Shear modulus across crystals that contain germanium: a screening study

Using PET-MAD-S 1.6 in UPET 0.3.1, candidates from 10 crystals that contain germanium are calculated one after another to find a shear modulus of 23 GPa, within 5 GPa. The table below lists the volume per atom for each candidate, taken from earlier calculations.

| candidate | structure | volume per atom (Å³) |
|---|---|---|
| Si2GeSn5 | I-42m | 29.64 |
| WSiGe | Cmmm | 14.20 |
| Zr4GeBi7 | Pm | 25.81 |
| BaSrGe6 | Fm-3m | 23.40 |
| Si9Ge2PbC12 | P3m1 | 11.20 |
| Si3Ge2Sn5 | R3m | 27.97 |
| Ge4C | I-4m2 | 17.89 |
| Y2AlGe2Sn | C2/m | 21.92 |
| Si3GeSnC3 | Pmm2 | 13.51 |
| TiNbSi2Ge2 | F222 | 15.12 |

In earlier results for crystals that contain germanium, the shear modulus is mostly lower where the volume per atom is larger. This is used to choose the next candidate.

For Y2AlGe2Sn, the first candidate, the shear modulus comes out as 41 GPa. With the result too high, BaSrGe6 is chosen for its larger volume per atom of 23.40 Å³. It yields 30 GPa. A straight line through the last two results puts the target at a volume per atom of about 24.34 Å³. Of those left, Zr4GeBi7 comes nearest (25.81 Å³), and it gives 40 GPa. This does not follow the rule of thumb: Zr4GeBi7 lies further from the target than before, so more than the volume per atom is involved. The search continues. Since the result is above the target, the next candidate has a larger volume per atom. The choice is Si3Ge2Sn5 (27.97 Å³), which gives 27 GPa. That value lies close enough to 23 GPa, and this crystal ends the search after four runs.